Finding the pressure that gives ZrHf3O8 (Cmmm) its target lattice parameter c

We want the pressure at which the lattice parameter c of ZrHf3O8 (Cmmm) comes to 3.5342 Å, give or take 0.0030 Å. Calculations with optB88-vdW in CP2K should tell us. The settings available for runs are 0, 5, 10 and 15 GPa, and only those.

At 0 GPa, the first result is 3.5775 Å. So far the result is too high. We know that pressure usually shortens the lattice parameters, so that points to 10 GPa as the next setting. It gives 3.5351 Å. The search ends here, since this is within the tolerance. Total: two runs.